**Screening crystals that contain silicon for a target minimum direct gap**

PW91 calculations in GPAW 26.7.0, one candidate at a time, seek a minimum direct gap of 1.958 eV (within 0.200 eV) among 10 crystals that contain silicon. All calculations use structures relaxed earlier with PBEsol.

The table gives the mean atomic mass, already known, for every candidate.

```
candidate	structure	mean atomic mass (u)
Sc2SiGeO7	Cm	27.51
Al2SiO5	Pnnm	20.26
HfSiGeO6	P2	41.69
Hf2SiGeO8	P3m1	48.81
Si2GeO6	C2	24.98
Si3GeSn2	Imm2	65.72
YScSi2O7	C2	27.46
TiSiC2	P3m1	24.99
HfSi2GeO8	I-4m2	36.27
Si3GeO8	P-4	23.74
```

In earlier results for crystals that contain silicon, the minimum direct gap is mostly smaller where the mean atomic mass is higher. Candidates are chosen accordingly. The search starts with Al2SiO5, whose minimum direct gap comes out as 5.004 eV. To bring the value down, HfSiGeO6 with a higher mean atomic mass (41.69 u) is calculated next: 4.674 eV. This is too high, so a crystal with a higher mean atomic mass comes next: Si3GeSn2, with 65.72 u. It gives 0.277 eV. Too low, hence a lower mean atomic mass. Hf2SiGeO8, at 48.81 u, gives 3.710 eV. Mean atomic mass of the wanted crystal, as inferred from the results and the search rule: between 48.81 u and 65.72 u. No untried candidate lies in this range, so the search stops here. The closest value, 0.277 eV, belongs to Si3GeSn2.